## A search over crystals that contain antimony for a given maximum zone-centre phonon frequency without LO shift

Among 11 crystals that contain antimony, I looked for one with a maximum zone-centre phonon frequency without LO shift of 603.6 cm⁻¹ to within 20.0 cm⁻¹. The calculations were done with HSE06 in the unnamed code, one candidate at a time. We already know the mean atomic mass of all the candidates. They are listed here:

\begin{tabular}{lrr}
\hline
candidate & structure & mean atomic mass (u) \\
\hline
Sr2NiCuSb2 & P-6m2 & 90 \\
Ti3SbO2 & P-3m1 & 50 \\
Ga3SbN2 & Cmc2\_1 & 60 \\
Tl4Bi3Sb & I4/mmm & 196 \\
InSb2BrO4 & P4/mmm & 63 \\
NiAuSnSb & P3m1 & 124 \\
GaB2SbAs2 & P3m1 & 60 \\
FeSb & P6/mmm & 89 \\
Al2GaSbAs2 & P3m1 & 66 \\
ZnGeSb2 & I-42d & 95 \\
NiCuPdSb & Pmmm & 88 \\
\hline
\end{tabular}

For crystals that contain antimony, earlier results suggest that the mean atomic mass and the maximum zone-centre phonon frequency without LO shift mostly move in opposite directions: a higher mean atomic mass tends to mean a lower maximum zone-centre phonon frequency without LO shift. I chose the candidates with this in mind.

I started with InSb2BrO4, which gave 581.5 cm⁻¹. The value is too low, so the next choice was Ga3SbN2, whose mean atomic mass is lower at 60 u. It came out at 594.5 cm⁻¹. Since that is close enough to 603.6 cm⁻¹, this crystal is the one the search was meant to find, and the search ends after two runs.